For Ru2BiAsO6 (R3), the task is to tune the pressure until the density is 9.0 g/cm³ to within 0.1 g/cm³. The calculations were done with PBEsol in VASP. Keep in mind that runs are only possible at 0, 3, 6 and 12 GPa, so the answer has to be one of those settings.

The first setting tried is 0 GPa, which gives 8.4 g/cm³. The value so far is too low. Since pressure raises the density, the next setting to try is 6 GPa, which gave 8.7 g/cm³. The linear estimate from the last two runs is about 12.0 GPa. I used the nearest available setting, 12 GPa, and got 9.1 g/cm³. That sits within the tolerance of the target, so no further runs are needed. Total: three runs.